Calculations with r2SCAN in the unnamed plane-wave code are made one candidate at a time, to find which of 10 films that contain silicon has a work function of 4.675 eV, within 0.030 eV. For every candidate, the mean nearest-neighbour distance is known from previous calculations:

```
candidate        crystal structure                     film  mean nearest-neighbour distance (Å)
TiMo2Si6(001)                 C222                    6.5 Å                                 2.51
Rh2SiGe(010)                Pmc2_1                    6.4 Å                                 2.31
Ni3Si(311)              Cu3Au type                    7.3 Å                                 2.32
IrRuSi2(110)                     –  15 Å, Ru at the surface                                 2.46
HfTiMo2Si4(100)               C2/m                   18.8 Å                                 2.50
Ni2SiGe(001)                  P2_1                    9.2 Å                                 2.29
Pd5PtSi3(010)                 Amm2                   16.7 Å                                 2.42
BaSi2(001)                  P4_332                    8.3 Å                                 2.66
CoNiSiGe(010)               Pmn2_1                   10.5 Å                                 2.29
TiNbSi4(110)                  F222                    6.2 Å                                 2.44
```

A useful pattern holds for films that contain silicon in earlier results: a larger mean nearest-neighbour distance mostly comes with a smaller work function.

1. First up is TiMo2Si6(001), with a result of 4.224 eV.
2. Since the value is below the target, Pd5PtSi3(010) follows, its mean nearest-neighbour distance of 2.42 Å being smaller. It returns 4.671 eV.

That matches the target of 4.675 eV, so this crystal is the one sought.